The task is to find one of 14 crystals of space group P4/nmm whose effective hole mass is 0.97 mₑ, within 0.05 mₑ. The effective hole mass is obtained from calculations with r2SCAN+D3(BJ) in VASP 6.6.1, made for a single candidate at a time.

For each of the candidates, the band gap has been determined in previous calculations. The values are as follows.

| candidate | band gap (eV) |
|---|---|
| MgSnO2 | 1.741 |
| ZnSnO2 | 1.481 |
| CdSnO2 | 1.038 |
| BaCuSF | 1.869 |
| LaCuSeO | 1.854 |
| CaPbF4 | 4.556 |
| SrCaBr4 | 3.718 |
| BiBrO | 2.548 |
| BiClO | 3.010 |
| SrSnBr4 | 2.910 |
| SrPbCl4 | 3.772 |
| BaCuSeF | 1.729 |
| PCl5 | 1.573 |
| CuI | 2.072 |

Among crystals of space group P4/nmm, a larger band gap has mostly gone together with a larger effective hole mass in earlier results. The search makes use of this tendency.

Taking MgSnO2 as the first candidate, we obtain an effective hole mass of 0.69 mₑ. This is too low, so a crystal with a larger band gap comes next: CuI, whose band gap is 2.072 eV. It gives 0.59 mₑ. Contrary to the rule of thumb, CuI takes the result further from the target, which shows that the band gap is not the only factor at work. We continue the search all the same. To raise the result, a crystal with a larger band gap is chosen, namely SrSnBr4 at 2.910 eV, and it yields 1.01 mₑ. This meets the target 0.97 mₑ within the tolerance, and the search among the crystals concludes after three runs.